Among 14 crystals that contain tin, which one reaches a minimum direct gap of 1.0 eV within 0.2 eV? G0W0@PBE calculations in VASP test one candidate at a time. The crystal structures were relaxed with PBEsol beforehand. The mean atomic mass of the candidates, known in advance, is listed below.

```
candidate     structure  mean atomic mass (u)
SnPbO3             Amm2                 74.78
TiSnS4              I-4                 49.14
SiSn              P-6m2                 73.40
BaTi2SnO6        P4/mmm                 44.78
Si2GeSnO8          C2/m                 31.29
GeSnO3             Amm2                 47.87
Ti2SnO6            C222                 34.49
TiSnPb2O6         Fm-3m                 67.70
Cs2SnPbI6        P4/mmm                135.31
TiNiSn     half-Heusler                 75.09
ZrHf2SnO8          Pmm2                 57.91
TiSnO4            F-43m                 38.43
Si3SnO8            P2/m                 27.58
OsSnSe           Pmn2_1                129.30
```

Earlier results for crystals that contain tin show that those with a higher mean atomic mass mostly have a smaller minimum direct gap. This guides the choice among the candidates.

The first candidate is Si3SnO8, with a minimum direct gap of 5.4 eV. To lower the result, a crystal with a higher mean atomic mass is taken: OsSnSe (129.30 u). Its result is 1.2 eV. This is the crystal that was looked for, and the search stops here.